## Setting the number of layers to obtain a given minimum direct gap for MoSe2 (P6_3/mmc)

Calculations with LDA in CP2K 2026.2 locate the number of layers at which the minimum direct gap of MoSe2 (P6_3/mmc) comes to 1.63 eV, accepting a deviation of 0.01 eV. We compute this quantity only at 1, 2, 3 and 4 layers.

The first run, at 3 layers, gives 1.55 eV. Being too low, this result needs a second run to indicate the direction. At 4 layers, we obtain 1.54 eV. Since the step points in the wrong direction, we reverse and calculate at 2 layers, which gives 1.58 eV. Since the step points in the right direction but is too small, the next run is at 1 layer. It yields 1.63 eV. The run at 1 layer gives 1.63 eV and meets the target of 1.63 eV, after four runs in total.